The question is at which biaxial strain in the (001) plane the strain normal to the plane of Rb2K3Cl5 (C2/m) reaches 2.3 %, within 0.2 %. It is answered by PBEsol calculations in GPAW 26.7.0. No settings other than -2, -1, +1 and +2 % are accessible for the runs.

The search is started at -1 %, where 1.0 % results.

Because a crystal that is stretched in a plane usually gets thinner across it, a value that is too low indicates on which side the next setting should lie. The setting -2 % was taken and yielded 2.3 %. The result lies close enough to the target, and no further runs are needed. In total, two runs were made.